Which of 12 crystals that contain gallium has a band gap of 0.91 eV, within 0.10 eV? We calculate the band gap for one candidate at a time, using r2SCAN in the unnamed plane-wave code.

For each candidate, the mean nearest-neighbour distance is already known from earlier calculations. The table shows these values.

| candidate | mean nearest-neighbour distance (Å) |
|---|---|
| GaIn2As2P (Cm) | 2.46 |
| SrGa4 (I4/mmm) | 2.73 |
| TiGaO3 (cubic perovskite) | 2.08 |
| AlGaSe3 (R-3) | 2.52 |
| Al6GaP7 (R3m) | 2.37 |
| Al2GaSb2As (Imm2) | 2.54 |
| GdY3Ga4O12 (Pm) | 2.03 |
| YSc2GaN4 (I4/mmm) | 2.18 |
| Al3GaCd4As4S4 (R3m) | 2.40 |
| GaInAs2 (R-3m) | 2.72 |
| Ga2CuAgTeSe3 (P1) | 2.47 |
| LiGaSiSe4 (I-4) | 2.34 |

Among crystals that contain gallium, a larger mean nearest-neighbour distance mostly goes with a smaller band gap. This is known from earlier results. It guided my choice.

For GdY3Ga4O12, the first candidate, we get 4.76 eV. That value is too high. We move to a larger mean nearest-neighbour distance and take Al2GaSb2As, whose mean nearest-neighbour distance is 2.54 Å. The result is 0.84 eV. That matches the target of 0.91 eV within the tolerance. The search ends with this crystal.